Screening crystals that contain oxygen for a given volume per atom

This section identifies which of 11 crystals that contain oxygen reaches a volume per atom of 10.605 Å³ to within 0.100 Å³. Each candidate is calculated in turn with WC in SIESTA.

The mean atomic mass of each candidate is already known and is listed below.

| candidate | structure | mean atomic mass (u) |
|---|---|---|
| Cu2O | Pn-3m | 47.7 |
| Al2InCuO4 | P-6m2 | 37.0 |
| CaZrO3 | cubic perovskite | 35.9 |
| ScGaO3 | R-3c | 32.5 |
| Mn4ZnO8 | R-3m | 31.8 |
| TiO | NiAs type | 31.9 |
| ZrHfO4 | Cmmm | 55.6 |
| YAgO2 | P-6m2 | 57.2 |
| MnWO4 | P2/c | 50.5 |
| BaSrCoNiO5 | Pmmm | 47.0 |
| MoSO | P4/nmm | 48.0 |

For crystals that contain oxygen, earlier results indicate that the volume per atom is mostly larger where the mean atomic mass is higher. This trend guides the search.

The first candidate is Cu2O, with a calculated volume per atom of 12.683 Å³. This is above the target, so a crystal with a lower mean atomic mass is next: CaZrO3, with 35.9 u. It gives 13.771 Å³. The result for CaZrO3 moved away from the target, against the rule of thumb, so the mean atomic mass is not the only factor. The search continues. Since the result exceeds the target, the next candidate has a lower mean atomic mass. This is Mn4ZnO8 (31.8 u), which gives 10.632 Å³. The search is thus complete after three runs, with this crystal as the result.